Finding a given bulk modulus among crystals that contain boron

The question is which of 10 crystals that contain boron has a bulk modulus of 106.22 GPa, within 6.00 GPa. The bulk modulus is calculated with AM05 in VASP, one candidate at a time.

The table below lists the volume per atom for each candidate, taken from earlier calculations.

| candidate | volume per atom (Å³) |
|---|---|
| B3PN2 (I-4m2) | 7.583 |
| B4SbAs3 (P-43m) | 14.650 |
| B2SbAs (P-4m2) | 15.703 |
| CaB6 (Pm-3m) | 10.081 |
| BaB6 (Pm-3m) | 10.920 |
| B3PN2 (Imm2) | 7.627 |
| B4Sb3As (P-43m) | 16.784 |
| BAs (zinc blende) | 13.612 |
| BSb (zinc blende) | 17.906 |
| LaB6 (Pm-3m) | 10.063 |

For crystals that contain boron, earlier calculations indicate that where the volume per atom is larger, the bulk modulus is mostly lower. This trend steers the search.

The first candidate is BaB6, with a calculated bulk modulus of 149.34 GPa.

The value is too high, which points to a larger volume per atom. The next choice, BAs at 13.612 Å³, yields 139.96 GPa.

To bring the result down, a crystal with a larger volume per atom is needed, and B2SbAs, with a volume per atom of 15.703 Å³, gives 119.14 GPa.

The last two results, taken on a straight line, point to a volume per atom of about 17.001 Å³, so B4Sb3As is chosen, whose volume per atom of 16.784 Å³ is closest among those left. It gives 111.61 GPa.

With this the result falls inside the tolerance, which identifies the crystal that was looked for.